At which pressure does the density of Mg3Cd3Sb4 (P-42m) come to 5.299 g/cm³, within 0.030 g/cm³? The question was answered with PET-MAD-S 1.6 calculations carried out in UPET 0.3.1. Runs are available at 0, 1.5, 3 and 6 GPa and at no other settings, which means the setting in question can only be one of these.

The first run, at 0 GPa, gives 4.990 g/cm³. It is known that pressure raises the density. With the current value too low, this pointed the search toward 1.5 GPa, and the run there gave 5.159 g/cm³. A linear estimate from the last two results places the target near 2.7 GPa. The closest setting available is 3 GPa, where the value is 5.316 g/cm³. This lies within the tolerance, so the search ends here after three runs.